# The biaxial strain in the (001) plane at which ZrHfTi2O8 (P-1) reaches a set effective electron mass

The target is an effective electron mass of 0.958 mₑ for ZrHfTi2O8 (P-1), with a tolerance of 0.006 mₑ. The setting varied is the biaxial strain in the (001) plane. Each run uses PBE in VASP. Calculations are available only at -2, -1, 0 and +1 %.

The first run is at 0 %. It gives 1.037 mₑ.

The target is lower than this. To learn which way to go, a second run is made at −2 %. It yields 0.960 mₑ.

The target of 0.958 mₑ is reached within the tolerance. The search ends after two runs.